**Tuning TiWO4 (Pmn2_1) to a wanted in-plane stress by varying the biaxial strain in the (001) plane**

We want the biaxial strain in the (001) plane at which TiWO4 (Pmn2_1) has an in-plane stress of 3.017 GPa, give or take 0.600 GPa. The runs below use PBEsol in VASP. For this one, runs can be done at -2, -1, +1 and +2 % and nowhere in between.

A first calculation at −2 % comes out at −5.860 GPa.

At this point the result is too low. The physics helps here: more stretching needs more tensile stress. So −1 % is the sensible next step, and it returns −2.884 GPa.

From the last two results, a straight line hits the target at roughly +1.0 %. The nearest setting, +1 %, gives 2.840 GPa.

The result is within the tolerance around the target, which ends the search after three runs.

To keep things easy to follow, all runs are collected below in the order they were done.

| strain (%) | in-plane stress (GPa) |
|---|---|
| −2 | −5.860 |
| −1 | −2.884 |
| 1 | 2.840 |